To identify a crystal with a maximum zone-centre phonon frequency without LO shift of 732.27 cm⁻¹ (tolerance 20.00 cm⁻¹) among 10 crystals that contain titanium, PET-OMat-S calculations were run in UPET 0.3.1 for one candidate at a time.

The table below gives the mean nearest-neighbour distance for each candidate, as obtained in previous calculations.

| candidate | structure | mean nearest-neighbour distance (Å) |
|---|---|---|
| Ti2CuRh | P4mm | 2.61 |
| HfTiW2N4O4 | Cm | 1.94 |
| TiCuW | P4/nmm | 2.64 |
| TiPd5 | F-43m | 2.72 |
| Ti3NiSi8 | Cmmm | 2.51 |
| Ti4Al7Rh | Pmmm | 2.75 |
| HfTi2Nb3C6 | C2/m | 2.20 |
| SrCaTiFeO6 | F-43m | 2.11 |
| TiTaAl2 | P2/m | 2.87 |
| TiReSnTe6 | Cm | 2.77 |

The choice was guided by earlier results for crystals that contain titanium, in which a larger mean nearest-neighbour distance mostly went with a lower maximum zone-centre phonon frequency without LO shift. The first candidate was TiTaAl2, for which the maximum zone-centre phonon frequency without LO shift came out as 320.01 cm⁻¹. The value was below the target. A crystal with a smaller mean nearest-neighbour distance, HfTi2Nb3C6 at 2.20 Å, was calculated next and yielded 710.06 cm⁻¹. A linear estimate from the two most recent results put the target near a mean nearest-neighbour distance of 2.16 Å. The closest remaining candidate was SrCaTiFeO6, with 2.11 Å, which yielded 787.39 cm⁻¹. No further candidate was calculated. Taken together, the results and the search rule indicated mean nearest-neighbour distance between 2.11 Å and 2.20 Å for the wanted crystal, yet no untried candidate had a value there. Of all the results, that of HfTi2Nb3C6 came closest, with 710.06 cm⁻¹.